Which of these 10 crystals of three elements has a formation energy of -1.9100 eV/atom, within 0.0900 eV/atom? I answered this with SevenNet-0+D3(BJ) calculations in SevenNet 0.13.0, one candidate after another.

From earlier calculations I already have the mean nearest-neighbour distance for every candidate, listed below.

| candidate | structure | mean nearest-neighbour distance (Å) |
|---|---|---|
| Sc3InO6 | Pc | 2.087 |
| Al2AsP | R3m | 2.379 |
| Sc2H3Br3 | R32 | 2.241 |
| Mg2SiO4 | P-3m1 | 1.775 |
| ZnCdO2 | P3m1 | 2.058 |
| In8As3P5 | Pm | 2.558 |
| Sc5AlN6 | C2/m | 2.173 |
| MgSiN2 | Pna2_1 | 1.824 |
| Ge2CO2 | I-4m2 | 1.845 |
| ZnSnF6 | Pm | 1.955 |

For crystals of three elements, earlier results suggest that the formation energy is mostly higher when the mean nearest-neighbour distance is larger. I pick the next candidate with this in mind.

The first run, on In8As3P5, gives -0.1666 eV/atom. The result is too high. Next is Sc3InO6, whose mean nearest-neighbour distance is smaller at 2.087 Å, and it gives -3.1268 eV/atom. Going by a straight line through the last two results, the target lies near a mean nearest-neighbour distance of 2.281 Å. The closest remaining candidate is Sc2H3Br3, at 2.241 Å, which gives -1.1744 eV/atom. Drawing a straight line through the two most recent results, the target corresponds to a mean nearest-neighbour distance of roughly 2.183 Å. Of the candidates left, Sc5AlN6 (2.173 Å) is nearest, and its result is -1.9694 eV/atom. So this is the one, found after four runs.